The goal is a bulk modulus of 77.51 GPa, within 1.00 GPa, among 16 crystals of four elements. Each candidate is calculated in turn, using Stillinger-Weber in LAMMPS. Known values of the volume per atom, taken from earlier calculations, are given for all candidates in the table.

| candidate | structure | volume per atom (Å³) |
|---|---|---|
| Zn4CdTe2Se3 | R3m | 25.8 |
| Cd3HgTe3Se | Cm | 32.3 |
| Zn3HgTe3Se | R3m | 28.1 |
| Zn5HgTeSe5 | P3m1 | 24.6 |
| ZnHg3Te3S | Pmm2 | 30.0 |
| Cd3Hg3Te5Se | P3m1 | 32.8 |
| Zn3Cd2Te3Se2 | R3m | 28.1 |
| Zn6Cd2SeS7 | Cm | 21.4 |
| Cd2Hg6Se3S5 | P3m1 | 26.1 |
| Hg6TeSeS4 | P3m1 | 26.8 |
| ZnCd6Te6Se | Cm | 32.2 |
| Zn3Hg2SeS4 | Imm2 | 22.4 |
| Cd5TeSeS3 | R3m | 27.0 |
| Hg4TeSe2S | P3m1 | 28.6 |
| Cd4HgTe4Se | R3m | 32.6 |
| Zn4TeSe2S | Pm | 23.6 |

For crystals of four elements, earlier results mostly pair a larger volume per atom with a lower bulk modulus. Candidates are picked with this in mind.

1. For Cd3Hg3Te5Se, the first candidate, the result is 44.11 GPa.
2. Since the result falls short, the next pick has a smaller volume per atom: Zn3Hg2SeS4 at 22.4 Å³, yielding 74.40 GPa.
3. Below target, so we choose a smaller volume per atom. Zn6Cd2SeS7 (21.4 Å³) gives 77.40 GPa.

That matches the target of 77.51 GPa, and the search among crystals stops here.